At which biaxial strain in the (001) plane does the volume per atom of LaH2 (fluorite) reach 15.022 Å³, within 0.020 Å³? This is determined here through SevenNet-0 calculations in SevenNet. Calculations are available only at the following settings: 0, +1, +2 and +3 %.

The run at +3 % returns 15.366 Å³. At this stage the result is too high. It is known that stretching a crystal usually gives it more volume. The search therefore moves to +2 %, where the value is 15.239 Å³. On a linear estimate from the last two runs, about +0.3 % is required. The run at 0 %, closest to this, gives 15.020 Å³. The target is thereby reached within the tolerance, which ends the search after a total of three runs.